At which thickness of a film with (110) faces does the minimum direct gap of ZnO (zinc blende) reach 2.881 eV, within 0.010 eV? This was determined with HSE06@PBE calculations in GPAW. For every crystal, the structure entering these calculations had first been relaxed with r2SCAN. Only the settings 6.4, 8, 9.7 and 11.3 Å were accessible in the calculations.

The first run, at 6.4 Å, gives 3.001 eV.

At the outermost setting the value already exceeded the target, which leaves settings on one side only. Of these, 8 Å is run next, with a result of 2.881 eV.

That is close enough to 2.881 eV, and the search concludes after two runs.